At which pressure does the lattice thermal conductivity at 300 K of Na2O (antifluorite) reach 8.02 W/(m K), within 1.00 W/(m K)? Calculations with PBEsol in Quantum ESPRESSO answer this. The available settings are 0, 5, 10 and 15 GPa. No others can be used.

A first run at 5 GPa gives 14.09 W/(m K). The value is too high. A single run gives no direction, so we try 10 GPa. The result is 20.98 W/(m K).

The last two runs define a straight line. It meets the target near 0.6 GPa. The nearest setting we can use is 0 GPa, which gives 7.97 W/(m K). This meets the target of 8.02 W/(m K) within the tolerance. The search ends after three runs.